Searching among gallium-doped crystals that contain germanium for a given change in volume per atom

Which of 14 gallium-doped crystals that contain germanium has a change in volume per atom of 0.431 %, to within 0.100 %? The change in volume per atom is calculated with PBE in VASP 6.6.1, one candidate at a time.

The following table lists the distance to the site's neighbours of the candidates, as found in earlier calculations.

```json
[
  {"candidate": "Si2GeSnO8", "crystal structure": "Cmm2", "defect": "Ga-doped, cell of 24 atoms", "mean distance to neighbours (Å)": 1.98},
  {"candidate": "WGe2", "crystal structure": "I4/mmm", "defect": "Ga-doped, cell of 27 atoms", "mean distance to neighbours (Å)": 2.75},
  {"candidate": "Si2GeSnC2", "crystal structure": "P3m1", "defect": "Ga-doped, cell of 24 atoms", "mean distance to neighbours (Å)": 2.31},
  {"candidate": "Zn2GeSnO6", "crystal structure": "R3", "defect": "Ga-doped, cell of 40 atoms", "mean distance to neighbours (Å)": 2.02},
  {"candidate": "Si3GeSnC3", "crystal structure": "P3m1", "defect": "Ga-doped, cell of 32 atoms", "mean distance to neighbours (Å)": 1.94},
  {"candidate": "SiGe3", "crystal structure": "P3m1", "defect": "Ga-doped, cell of 32 atoms", "mean distance to neighbours (Å)": 2.46},
  {"candidate": "MgGeP2", "crystal structure": "I-42d", "defect": "Ga-doped, cell of 32 atoms", "mean distance to neighbours (Å)": 2.43},
  {"candidate": "Si5GeN8", "crystal structure": "R-3m", "defect": "Ga-doped, cell of 28 atoms", "mean distance to neighbours (Å)": 2.02},
  {"candidate": "Si7Ge3", "crystal structure": "R3m", "defect": "Ga-doped, cell of 30 atoms", "mean distance to neighbours (Å)": 2.43},
  {"candidate": "Si3Ge3N8", "crystal structure": "Cc", "defect": "Ga-doped, cell of 28 atoms", "mean distance to neighbours (Å)": 1.90},
  {"candidate": "Si3GeC2", "crystal structure": "I-4m2", "defect": "Ga-doped, cell of 30 atoms", "mean distance to neighbours (Å)": 2.09},
  {"candidate": "Si5GeC4", "crystal structure": "Cm", "defect": "Ga-doped, cell of 30 atoms", "mean distance to neighbours (Å)": 2.03},
  {"candidate": "Mg2TiGeO6", "crystal structure": "R3", "defect": "Ga-doped, cell of 40 atoms", "mean distance to neighbours (Å)": 2.03},
  {"candidate": "Ge2SiN4", "crystal structure": "P2_1/m", "defect": "Ga-doped, cell of 28 atoms", "mean distance to neighbours (Å)": 1.90}
]
```

For gallium-doped crystals that contain germanium, earlier results indicate that the change in volume per atom is mostly smaller where the distance to the site's neighbours is larger. We let this steer the search. The search opens with Ga-doped WGe2, which gives -0.120 %. Too low, so a smaller distance to the site's neighbours is wanted. We take Ga-doped SiGe3 (2.46 Å), which yields 0.482 %. So this is the crystal we were seeking, and no further candidates need be examined.